We want the minimum direct gap of CdGeP2 (I-42d) to come to 1.301 eV, within 0.008 eV, by changing the biaxial strain in the (001) plane. Calculations with r2SCAN in the unnamed plane-wave code show when it does. Keep in mind that runs can be done at -1, -0.5, 0, +0.5 and +1 % and nowhere in between.

A first run at 0 % gives 1.248 eV. Too low. To learn which way to move, we run a second time at +0.5 % and get 1.208 eV.

A linear estimate from the last two runs points to about -0.66 %, so we run at -0.5 %, the closest setting, and get 1.287 eV. The step helped but was too short. Continuing to -1 % gives 1.326 eV. Here the search ends without a match. The results for -1 % and -0.5 % bracket 1.301 eV, but neither is close enough. The best available is -0.5 %, giving 1.287 eV. Straight-line interpolation puts the target at about -0.68 %.